Finding a crystal with the wanted maximum zone-centre phonon frequency without LO shift among crystals of space group P-42m

This search covers 8 crystals of space group P-42m. The goal is a maximum zone-centre phonon frequency without LO shift of 205.5 cm⁻¹ within 5.0 cm⁻¹, and we calculate candidates one at a time using LDA in CP2K 2026.2.

Earlier calculations give the bulk modulus of each candidate, listed below.

| candidate | bulk modulus (GPa) |
|---|---|
| Si5Sn2Pb | 69.8 |
| Al4SbAsP2 | 75.0 |
| CaCdHg6S8 | 61.6 |
| In4SbAsP2 | 60.1 |
| Ga4SbAsP2 | 75.1 |
| Al4Bi2SbAs | 55.1 |
| Si5GeSn2 | 76.9 |
| Tl5CuSe8 | 31.7 |

In earlier results for crystals of space group P-42m, the ones whose bulk modulus is higher mostly have a maximum zone-centre phonon frequency without LO shift that is higher, so the bulk modulus is a useful guide here.

To start, we calculate Al4Bi2SbAs and get 348.9 cm⁻¹. The value lies above the target, and Tl5CuSe8, whose bulk modulus of 31.7 GPa is lower, is tried next. The result is 202.4 cm⁻¹. This crystal meets the requirement, which finishes the search after two runs.